Among 12 crystals that contain platinum, one with a maximum zone-centre phonon frequency without LO shift of 216.3 cm⁻¹ is sought, within 10.0 cm⁻¹. The candidates are calculated one by one with PET-OMat-S in UPET. Each candidate has a known mean atomic mass. These values are listed here.

\begin{tabular}{lrr}
\hline
candidate & structure & mean atomic mass (u) \\
\hline
Nb3AlPtMo3 & Pmm2 & 98.58 \\
PdPtSi2 & P4/mmm & 89.42 \\
CoPd3Pt2Si3 & Pm & 94.73 \\
VPt & CsCl type & 123.01 \\
Cu7Ag2Pt3 & P-4m2 & 103.82 \\
Fe2Ni9Pt & Cmmm & 69.58 \\
PdPtSi4 & R-3m & 68.97 \\
Ti2Al5Pt & P2 & 53.22 \\
LaPtSb & half-Heusler & 151.92 \\
ZrPt2Si3 & Pmc2\_1 & 94.27 \\
V3Pd3Pt2Ge2 & P3m1 & 100.75 \\
Fe4Pt & I4/mmm & 83.69 \\
\hline
\end{tabular}

For crystals that contain platinum, earlier data link mean atomic mass and maximum zone-centre phonon frequency without LO shift in opposite directions. A higher mean atomic mass mostly comes with a lower maximum zone-centre phonon frequency without LO shift. The search follows this link.

For LaPtSb, the first candidate, the maximum zone-centre phonon frequency without LO shift is 146.5 cm⁻¹. The result is below the target. The next candidate should have a lower mean atomic mass. That is Cu7Ag2Pt3, at 103.82 u, which gives 218.2 cm⁻¹. This crystal is the one that was searched for.